The biaxial strain in the (0001) plane at which the band gap of YAl3Ga2N6 (P3m1) reaches 0.18 eV, within 0.03 eV, was sought by calculations at the PBEsol level with the unnamed plane-wave code. For this search, computations are limited to the settings -3.6, -2.4, -1.2 and 0 %.

Initially, 0 % was used, and 0.55 eV was obtained. A value above the target was obtained in the first run, which used a setting at one end of the range. The search is therefore continued on the one remaining side, with -1.2 %. The result is 0.43 eV. The last two results, joined by a straight line, place the target at about -3.7 %. At -3.6 %, the nearest setting available, 0.00 eV was obtained. Drawing a straight line through the last two points yields about -2.6 % for the target. The next run was therefore performed at -2.4 %, giving 0.19 eV. This lies within the tolerance, and the search is ended.

In the table below, each run described above is given in the order of execution.

```
strain (%),band gap (eV)
0,0.55
-1.2,0.43
-3.6,0.00
-2.4,0.19
```